### Which of the crystals that contain titanium has the wanted density

The target is a density of 6.012 g/cm³, within 0.200 g/cm³. The candidates are 13 crystals that contain titanium. They are calculated one after the other with r2SCAN in VASP. The following table gives the mean atomic mass, known in advance, for all candidates:

| candidate | structure | mean atomic mass (u) |
|---|---|---|
| TiNb2MoS8 | Pm | 49 |
| TiTl2F6 | P-3m1 | 63 |
| TiTaCu6 | Pmm2 | 76 |
| TiBi | NiAs type | 128 |
| Ti5CN4 | C2/m | 31 |
| TiInP2 | P4/mmm | 56 |
| ZrTi9Ge6 | Amm2 | 60 |
| TiZnGaIr | F-43m | 94 |
| HfTiSi2Ge2 | F222 | 71 |
| Hf3TiN4 | P2_1/m | 80 |
| Zr2Ti2NbN5 | C2/m | 44 |
| TiTaSiGe | Pmmm | 82 |
| Ti4Cu3O12 | Im-3 | 30 |

Earlier work on crystals that contain titanium links mean atomic mass to density. A higher mean atomic mass mostly comes with a higher density. The choice of candidates follows this. TiTaSiGe is calculated first and gives 8.702 g/cm³. This is too high. The next candidate should have a lower mean atomic mass. TiInP2, at 56 u, gives 5.045 g/cm³. Drawing a straight line through the last two points gives a mean atomic mass near 63 u. TiTl2F6, at 63 u, is the nearest remaining choice. It yields 6.570 g/cm³. A linear estimate from the last two results points to a mean atomic mass of about 60 u. The closest candidate left is ZrTi9Ge6, with 60 u. Its result is 6.054 g/cm³. This is within the tolerance. The search is complete.